Matching a target density of states near the Fermi level within crystals that contain cobalt

The study searches 8 crystals that contain cobalt for one with a density of states near the Fermi level of 0.86 states/eV per atom, within 0.03 states/eV per atom. We compute the density of states near the Fermi level for one candidate after another, using WC in ABINIT. The crystal structures stem from an earlier PBE relaxation. We start from the mean atomic mass, which the table gives for each candidate.

```json
[
  {"candidate": "CoSi2", "structure": "fluorite", "mean atomic mass (u)": 38.4},
  {"candidate": "CoRu2Sn", "structure": "Heusler", "mean atomic mass (u)": 94.9},
  {"candidate": "CoSi", "structure": "rock salt", "mean atomic mass (u)": 43.5},
  {"candidate": "CoSi2", "structure": "I4/mmm", "mean atomic mass (u)": 38.4},
  {"candidate": "TaCoIrRu", "structure": "Pmmm", "mean atomic mass (u)": 133.3},
  {"candidate": "CoSi", "structure": "CsCl type", "mean atomic mass (u)": 43.5},
  {"candidate": "CoSi2", "structure": "P6/mmm", "mean atomic mass (u)": 38.4},
  {"candidate": "CoSi", "structure": "zinc blende", "mean atomic mass (u)": 43.5}
]
```

The search draws on earlier results for crystals that contain cobalt, in which the density of states near the Fermi level is mostly higher where the mean atomic mass is higher.

The first candidate is CoRu2Sn, and its density of states near the Fermi level comes out as 1.62 states/eV per atom. The result exceeds the target. We therefore pick CoSi2 (fluorite), whose mean atomic mass is lower at 38.4 u, and obtain 0.35 states/eV per atom. The result falls short of the target. We therefore pick CoSi (CsCl type), whose mean atomic mass is higher at 43.5 u, and obtain 0.86 states/eV per atom. That matches the target of 0.86 states/eV per atom, and the search stops after three runs.